Goal: a refractive index of 1.508, to within 0.060. The candidates are 12 crystals of three elements. PBE calculations in VASP 6.6.1 are run for one at a time. Before these calculations, the crystal structures had been relaxed with another method, PBEsol. Each candidate has a known minimum direct gap. These values come from earlier calculations and are listed below.

| candidate | structure | minimum direct gap (eV) |
|---|---|---|
| PbClF | P4/nmm | 3.49 |
| MgSiN2 | Pna2_1 | 4.55 |
| TaCu3Te4 | P-43m | 1.56 |
| Sc2AlN3 | P-3m1 | 1.82 |
| LiAg2Br3 | Cmmm | 2.73 |
| SrCaF4 | P4/nmm | 7.12 |
| K2PdC2 | P-3m1 | 1.42 |
| Si2CN4 | P2_1/m | 2.43 |
| BaSrF4 | P4/nmm | 6.94 |
| AlBN2 | C2 | 2.65 |
| SiSnC2 | P3m1 | 2.30 |
| MgSiN2 | I-42d | 3.70 |

A rule from earlier results applies to crystals of three elements. Those with a larger minimum direct gap mostly have a lower refractive index. So the minimum direct gap guides the choice.

First up: LiAg2Br3, with a refractive index of 2.293. Too high. We move to a larger minimum direct gap and pick MgSiN2 (Pna2_1) (4.55 eV). The result is 2.080. That is too high. So a crystal with a larger minimum direct gap comes next: BaSrF4, whose minimum direct gap is 6.94 eV. It gives 1.526. This is within the tolerance. It is the crystal we were looking for.